We looked for a crystal with a density of states near the Fermi level of 0.22 states/eV per atom, give or take 0.02 states/eV per atom, among 11 crystals of space group I-4m2 that contain selenium. Candidates were calculated one by one with PBEsol in GPAW. We already have the mean atomic mass for all candidates, as shown here:

```
candidate   mean atomic mass (u)
ScBSe3                        59
InGeSbSe4                     89
GaGeBiSe4                     95
LiIn2BiSe2                   101
ZrTiSe4                       76
RbMn2AsSe                     70
HfSeSN2                       64
In2AuBiSe2                   132
MgCu2SeS2                     49
InGeBiSe4                    102
TiSeSN2                       37
```

Among crystals of space group I-4m2 that contain selenium, a higher mean atomic mass has mostly gone with a lower density of states near the Fermi level in earlier results, and the search uses that as a guide.

Starting with RbMn2AsSe, we get 0.59 states/eV per atom.

That is too high, so next comes a crystal with a higher mean atomic mass: In2AuBiSe2, at 132 u. It gives 0.16 states/eV per atom.

The result is below the target, so the next candidate should have a lower mean atomic mass. InGeBiSe4, with 102 u, comes out at 0.21 states/eV per atom.

So this is the crystal we were looking for.